# Finding the biaxial strain in the (001) plane at which YSc2N3 (C2/m) reaches a target density

To find the biaxial strain in the (001) plane that gives YSc2N3 (C2/m) a density of 4.82 g/cm³ (within 0.01 g/cm³), I ran a series of PBE calculations in Quantum ESPRESSO 7.5. Runs can be set up at 0, +0.5, +1 and +1.5 %, but not at any setting other than these.

I started at 0 %, which gives 4.86 g/cm³.

So far the result is too high, and because stretching a crystal usually lowers its density, the search moves to +0.5 %. That run gives 4.82 g/cm³.

That is within tolerance of the target, so the search stops here.